Our task concerns TiS2 (CdI2 type). We look for the biaxial strain in the (0001) plane at which its volume per atom is 18.22 Å³, within 0.02 Å³. The calculations use PBE+D3(BJ) and run in VASP 6.6.1. Keep in mind that only a few settings are available. They are 0, +0.5, +1 and +1.5 %.

We begin at +1.5 %. The first run gives 18.36 Å³. The current value is too high. Here the physics helps, since stretching a crystal usually gives it more volume. The next setting is therefore +1 %. It gives 18.22 Å³. That is what we wanted. The target of 18.22 Å³ is reached within the tolerance, and the search ends after two runs.